Which of 8 crystals that contain caesium has a formation energy of -1.347 eV/atom, to within 0.040 eV/atom? To answer this, the formation energy is calculated candidate by candidate with PBE, using ABINIT.

The following table lists the volume per atom of each candidate, as known from earlier calculations.

| candidate | volume per atom (Å³) |
|---|---|
| CsPbCl3 (cubic perovskite) | 37.86 |
| Cs5Sr2Sb3 (I4/mmm) | 50.41 |
| Cs6IClO2 (P-6m2) | 41.27 |
| CsRbSn4Br5Cl5 (P1) | 34.90 |
| Cs2IBr (P4/mmm) | 46.44 |
| Cs5Sr2Bi3 (I4/mmm) | 53.26 |
| CsGeCl3 (R3m) | 33.72 |
| Cs6Se2ICl (P-6m2) | 58.50 |

In earlier results for crystals that contain caesium, those with a larger volume per atom have mostly shown a higher formation energy too, and the selection of candidates relies on this. We begin with Cs5Sr2Bi3, and the calculation gives -0.526 eV/atom. The result is above the target, so we continue with CsPbCl3, a candidate with a smaller volume per atom (37.86 Å³), and obtain -1.571 eV/atom. From the last two results on a straight line, the target lies at about 41.16 Å³ in volume per atom. The run on Cs6IClO2 (41.27 Å³) gives -1.348 eV/atom. This lies within the tolerance around the target of -1.347 eV/atom, so this crystal is the one sought, found after three runs.